## Selection from sheets that contain niobium on the basis of work function

For a set of 9 sheets that contain niobium, a candidate with a work function of 4.95 eV, within 0.03 eV, was sought. The calculations were performed with GPAW 26.7.0 and PBEsol, one candidate at a time. Below, the mean nearest-neighbour distance known from earlier calculations is tabulated for each of the candidates.

```
candidate   mean nearest-neighbour distance (Å)
Nb3Se4S2                                  2.511
Nb2Te2SeS                                 2.566
Nb3Se2S4                                  2.477
NbAlTe2Se2                                2.612
NbWTe2S2                                  2.514
TaNbSb2Se8                                2.586
Nb4Se5S3                                  2.502
NbW3Te4Se4                                2.590
HfNbSe4                                   2.607
```

Earlier results for sheets that contain niobium show that those with a larger mean nearest-neighbour distance mostly have a smaller work function. This trend was used to guide the choice of candidates.

The calculation for Nb3Se4S2, chosen as the first candidate, yielded 5.06 eV. A crystal with a larger mean nearest-neighbour distance was required, since the result was too high. For NbWTe2S2, with 2.514 Å, the calculation yielded 4.96 eV. This crystal is therefore the one that was sought, and the search was ended.